The task is to find the biaxial strain in its plane at which the mean nearest-neighbour distance of TiSe2 (single layer) reaches 2.4839 Å, within 0.0006 Å. We answer this with GFN1-xTB calculations in tblite. Calculations are available only at the following settings: -0.5, 0, +0.5 and +1 %.

At -0.5 %, the first calculation gives 2.4707 Å. The next run uses 0 %. It was chosen because the value so far is too low and because stretching a crystal usually moves its atoms apart. The result is 2.4749 Å. A linear estimate based on the last two runs points to about +1.07 %. At +1 %, the closest setting available, we obtain 2.4836 Å. The result is within the tolerance, which ends the search.